## Finding the biaxial strain in the (001) plane that gives SiGe5N8 (I-4) a chosen in-plane stress

This section determines the biaxial strain in the (001) plane that brings the in-plane stress of SiGe5N8 (I-4) to -3.089 GPa within 0.600 GPa. The calculations use PBEsol in VASP 6.6.1. The setting must come from the list -2.4, -1.2, +1.2 and +2.4 %, as these are the only values at which a run is possible.

At -2.4 %, the starting point, the calculation yields -5.909 GPa.

So far the value is too low. Given that more stretching needs more tensile stress, the search turns to +1.2 %, where the calculation yields 3.225 GPa.

Drawing a straight line through the last two results, we expect the target at about -1.3 %. The nearest setting we can use is -1.2 %, which yields -3.059 GPa.

The result is close enough to the target of -3.089 GPa, so no further run is needed.